On the pressure required for a given volume per atom of V5Si3 (I4/mcm)

This section seeks the pressure that brings the volume per atom of V5Si3 (I4/mcm) to 12.55 Å³ within 0.02 Å³, using a series of PBEsol calculations in the unnamed code. The set of settings at which calculations were possible is limited to -2, -1, 0, 0.3, 0.7, 1.5, 3, 5, 7.5 and 10 GPa.

The first calculation, at 5 GPa, gives 12.38 Å³.
Given that the present result is too low, and given that pressure lowers the volume per atom, the appropriate next setting is 0 GPa. It gives 12.67 Å³.
A linear estimate from the last two runs places the target near 2.07 GPa. The closest setting that can be used is 1.5 GPa, and there the value is 12.58 Å³.
The results at 1.5 GPa and 5 GPa lie on either side of the target, so the next run is placed between them, at 3 GPa. It gives 12.49 Å³.
The search ends without a suitable setting. Although 12.55 Å³ lies between the results for 1.5 GPa and 3 GPa, which are adjacent among the available settings, both fall outside the tolerance. Of these, 1.5 GPa comes closest, giving 12.58 Å³, and a straight line between the two results would reach the target near 2.00 GPa.